Finding the biaxial strain in the (001) plane that gives VPd3 (I4/mmm) a chosen in-plane stress

The question is which biaxial strain in the (001) plane brings the in-plane stress of VPd3 (I4/mmm) to −1.652 GPa, within 0.300 GPa. Calculations with MEAM in LAMMPS answer it. The set of possible settings is limited to -2.4, -1.2, +1.2 and +2.4 %.

At −2.4 %, the first result is −3.190 GPa. So far the result is too low. Since more stretching needs more tensile stress, the next setting is +1.2 %. It gave 1.452 GPa. A straight line through the last two results points to roughly −1.2 %. The next run uses −1.2 %, the nearest setting. It yields −1.490 GPa. This matches the target within the tolerance. The search ends here.

For reference, each run from the steps above is listed here in sequence.

```
strain (%)  in-plane stress (GPa)
−2.4                       −3.190
1.2                         1.452
−1.2                       −1.490
```